### Mean nearest-neighbour distance of CdTe (zinc blende) as a function of strain along [111] under uniaxial stress

Task: find the strain along [111] under uniaxial stress that brings the mean nearest-neighbour distance of CdTe (zinc blende) to 2.8289 Å (tolerance 0.0005 Å). Method: PBE+D3(BJ), program: CP2K. Runs can be carried out at -1, -0.5, 0, +0.5 and +1 % and at no other setting.

At 0 %, the first run yields 2.8325 Å. The current result is too high. It is known that stretching a crystal usually moves its atoms apart. The search therefore moves to -1 %, which yields 2.8254 Å.

A straight line through the last two runs reaches the target at about -0.51 %. The nearest available setting is -0.5 %, which gives 2.8288 Å. The result lies within the tolerance, and the search stops here, after three runs.

The table below collects every run described so far, in the sequence in which they were performed.

| strain (%) | mean nearest-neighbour distance (Å) |
|---|---|
| 0 | 2.8325 |
| -1 | 2.8254 |
| -0.5 | 2.8288 |